**Screening crystals that contain thallium by mean nearest-neighbour distance**

Among 12 crystals that contain thallium, the task is to find one with a mean nearest-neighbour distance of 2.214 Å, within 0.050 Å. Candidates were run with PBEsol in VASP, one by one.

The mean atomic mass of every candidate is already known and is listed below.

```
candidate,structure,mean atomic mass (u)
AlGa3TlAs5,R3m,81.5
Zr2GaTlO6,Amm2,55.3
Ta2NbTl3B2O12,Amm2,64.1
TlCl,CsCl type,119.9
CsKTl2O2,P-1,102.1
ZnTl3,Imm2,169.6
GaTlTe2,R-3m,132.3
AlTlPN,R3m,69.1
NaTl,Fd-3m,113.7
KMnTlF4,I4mm,53.5
TlGeN2,P6_3/mmc,76.3
NaTlCl2,P4/mmm,74.6
```

Earlier results for crystals that contain thallium show that those with a higher mean atomic mass mostly have a larger mean nearest-neighbour distance. This guides the choice of the next candidate. The search begins with TlCl, which gives 3.262 Å. The result lies above the target. We therefore moved to a lower mean atomic mass and tried KMnTlF4 (53.5 u), which gives 2.244 Å. This crystal meets the target of 2.214 Å and is the one we wanted. The search took two runs.